# Search over pressure for a target mean nearest-neighbour distance in AlP (zinc blende)

This entry records the search for the pressure at which the mean nearest-neighbour distance of AlP (zinc blende) reaches 2.367 Å, within 0.002 Å. Each run is a WC calculation performed in SIESTA. Calculations are available only at the following settings: 0, 1.5, 3 and 6 GPa.

The search begins at 0 GPa, where the result is 2.380 Å. So far the result is too high. It is known that pressure usually brings the atoms closer together. The search therefore moves to 3 GPa, which yields 2.354 Å. From the last two runs, a linear estimate puts the target at about 1.5 GPa. Of the settings available, 1.5 GPa lies closest, and there the result is 2.366 Å. The result is within the tolerance, so no further run is needed. In total, three runs were made.